The target is a minimum direct gap of 0.85 eV, with a tolerance of 0.05 eV, and the candidates are 11 crystals of space group R3m. Their minimum direct gap is calculated individually with rev-vdW-DF2 in VASP.

From earlier calculations, the volume per atom of the candidates is as follows.

```
candidate  volume per atom (Å³)
Bi2SeO2                    20.1
Ga2PF                      18.3
HgSnSe2                    30.7
Bi2TeO2                    21.6
SnPbTeSe                   30.8
Bi2SO2                     19.3
Mg2PCl                     26.2
Sb2TeSe2                   28.9
GeSe                       23.1
Sb2TeO2                    20.1
SrPbAsI                    34.5
```

Among crystals of space group R3m, a larger volume per atom has mostly gone with a smaller minimum direct gap in earlier results, and the choice is made accordingly. Bi2TeO2 is calculated first and gives 0.42 eV. Since the value is too low, the search moves to a smaller volume per atom and takes Ga2PF (18.3 Å³), which yields 0.87 eV. With this result the search among the crystals is complete, after two runs.